Which of 14 films that contain lead has a band gap of 2.72 eV, within 0.10 eV? The band gap is calculated for one candidate at a time, with r2SCAN in the unnamed plane-wave code.

Below is the mean nearest-neighbour distance of each candidate, taken from earlier calculations.

```
candidate          crystal structure                     film  mean nearest-neighbour distance (Å)
PbSe(001)                  rock salt                    9.2 Å                               2.9861
PbSbS2Br(100)                   C2/m                   13.7 Å                               2.6564
SnPb2Se3(100)                   Immm                   10.7 Å                               2.9047
BaSr2PbO4(11-20)                   –   8 Å, Pb at the surface                               2.3094
RhPb(10-10)                   P6/mmm                   16.4 Å                               2.7481
RbPb2AsBr2(11-20)              P-6m2                    4.3 Å                               2.9638
YScPb(100)                    I4/mmm                    6.7 Å                               3.1277
Cd4PbS5(010)                    C2/m                    5.8 Å                               2.6618
Ti3Pb2O8(110)                   C2/m                   10.6 Å                               1.9381
Si9Pb(11-20)                     R3m                    5.9 Å                               2.3267
SrZrTiPbO6(100)                  I-4                    8.6 Å                               2.0475
PbSeO3(001)                   P2_1/m                    6.4 Å                               1.8536
Th2In3Pb3(111)                     –  11 Å, In at the surface                               3.2954
NaPb3(111)                Cu3Au type                   14.0 Å                               3.3658
```

Earlier results for films that contain lead show a trend. Those with a larger mean nearest-neighbour distance mostly have a smaller band gap. This guides the choice.

We start with NaPb3(111). The result is 0.00 eV.

This falls short. A smaller mean nearest-neighbour distance should help, so Si9Pb(11-20) is tried. Its mean nearest-neighbour distance is 2.3267 Å, its result 0.15 eV.

The value is below the target. Next is Ti3Pb2O8(110), with a smaller mean nearest-neighbour distance of 1.9381 Å. It gives 2.75 eV.

Close enough. This is the crystal with a result near 2.72 eV, and no more candidates are needed.